Using VASP and PBEsol, we search for the pressure at which Al2GaCu2 (P3m1) reaches a lattice parameter a of 4.082 Å within 0.005 Å. Calculations are available only at the following settings: 0, 2, 4, 6 and 8 GPa.

The first run, at 0 GPa, gives 4.110 Å.

Physics tells us that pressure usually shortens the lattice parameters. With the current value too high, the search moves to 2 GPa, which gives 4.085 Å. We have reached the target of 4.082 Å within the tolerance, so we stop.